Which pressure brings the mean nearest-neighbour distance of CsPt2Se3 (R-3m) to 2.603 Å, within 0.004 Å, can be answered with PBE calculations in VASP 6.6.1, and that is what was done here. Only 0, 2, 4 and 6 GPa are available as settings for the runs.

Starting at 4 GPa, the calculation yields 2.622 Å.

At this point the result is too high. We know that pressure usually brings the atoms closer together, so the search moves to 6 GPa, and that run gives 2.603 Å.

The result is within the tolerance, which ends the search after two runs.